Objective: a volume per atom of 37.74 Å³ ± 0.02 Å³ for Sc2CdTe4 (I-4), reached by adjusting the strain along [001] under uniaxial stress. Method: PBE, run in VASP. Runs can only be made at the following settings: -4.5, -3, -1.5 and 0 %.

A first run at 0 % gives a value of 38.01 Å³. Status: the value is too high. It is known that stretching a crystal usually gives it more volume. Setting −1.5 % lies on the side this indicates, and its result is 37.87 Å³.

A straight line through the last two runs reaches the target at about −2.9 %. The nearest available setting, −3 %, gives 37.73 Å³. This is within tolerance of the target, and the search ends.